### Finding a crystal with a target effective electron mass among crystals of three elements

Among 10 crystals of three elements, we look for one whose effective electron mass comes to 0.56 mₑ, with a tolerance of 0.02 mₑ. We compute the effective electron mass candidate by candidate, using PBEsol in VASP 6.6.1.

Earlier calculations supply the band gap for all candidates, and I list them here.

| candidate | structure | band gap (eV) |
|---|---|---|
| Sc3InO6 | R3 | 3.963 |
| SrCaSi | Pnma | 0.347 |
| GeSeS | P1 | 1.712 |
| Cd3PbS4 | R3m | 1.279 |
| AlAsO4 | I-4 | 4.381 |
| Bi2Cl5F | I4/mmm | 1.209 |
| ZrGeO4 | P-4m2 | 1.049 |
| AlNO4 | P6_3mc | 4.563 |
| RbAlO2 | Fd-3m | 3.354 |
| CsK3Se6 | Cm | 0.710 |

The choice follows a trend from earlier results. In crystals of three elements, the effective electron mass is mostly larger when the band gap is larger.

The first candidate is AlAsO4, and its effective electron mass is 0.59 mₑ. This is above the target, so we pick a crystal with a smaller band gap next: Sc3InO6, with a band gap of 3.963 eV. It gives 0.57 mₑ. The search stops here, after two runs, because this crystal meets the target closely enough.